Using r2SCAN in the unnamed plane-wave code, we look for the isotropic strain at which the pressure of C (diamond) equals -23.81 GPa to within 1.00 GPa. We can run the calculation at +0.5, +1, +1.5, +2, +2.5 and +3 %, and at no other setting.

The search begins at +1.5 %, with a result of -18.54 GPa. The result so far is too high, and compressing the lattice raises the pressure. On that basis the search continues with +3 %, which returns -33.92 GPa.

From the last two runs, a linear estimate gives about +2.01 %. At +2 %, the nearest available setting, the result is -23.99 GPa. The result lies within the tolerance, which completes the search after three runs.